The minimum direct gap of crystals that contain zinc and a search for a chosen value

Here we search 10 crystals that contain zinc for one whose minimum direct gap comes to 1.50 eV within 0.09 eV. Calculations with PBE in Quantum ESPRESSO are run for one candidate at a time. Here are the candidates with their mean atomic mass, which is known in advance.

```
candidate   structure  mean atomic mass (u)
Zn5SeS4           R3m                    53
MgZnTe2        Pmn2_1                    86
ZnCdSe2         P-4m2                    84
Zn2CdSe2S          Cm                    72
Mg2ZnO3          Immm                    27
Sc2ZnO4           R3m                    31
Sc3Zn2GaO8         Cm                    33
Zn3Te2Se         Imm2                    88
ZnO          P4_2/mnm                    41
MgHfZn3O6         R3m                    45
```

To choose among the candidates, we relied on a trend seen in earlier results for crystals that contain zinc: a higher mean atomic mass mostly goes with a smaller minimum direct gap.

First we calculate ZnCdSe2, which gives 0.68 eV.

That is too low. The next candidate should have a lower mean atomic mass, so we choose Zn2CdSe2S, with 72 u, and obtain 0.94 eV.

A linear estimate from the last two results points to a mean atomic mass of roughly 46 u. Among the crystals not yet calculated, MgHfZn3O6 is nearest at 45 u, and we obtain 1.74 eV.

If the result changes linearly with the mean atomic mass through the last two points, the target lies at about 53 u. We therefore take Zn5SeS4, whose mean atomic mass of 53 u is the closest left, and get 1.45 eV.

So this is the crystal that was sought, and the search ends at this point.